Which pressure gives Al8Co3Ni2Cu3 (Pmm2) a lattice parameter a of 2.816 Å, within 0.004 Å? To find out, we calculate the lattice parameter a with PBEsol in VASP 6.6.1 at several settings. Only the settings 0, 5, 10 and 20 GPa are open to calculation, and no values in between can be tried.

We begin at 0 GPa and obtain 2.865 Å. So far the value is too high. Physics gives a clear hint here: pressure usually shortens the lattice parameters. Following that hint, we move to 5 GPa and obtain 2.840 Å. A linear estimate from the last two runs puts the target near 9.8 GPa. The nearest setting we can use is 10 GPa, and it gives 2.818 Å. This meets the tolerance, and no further runs are needed.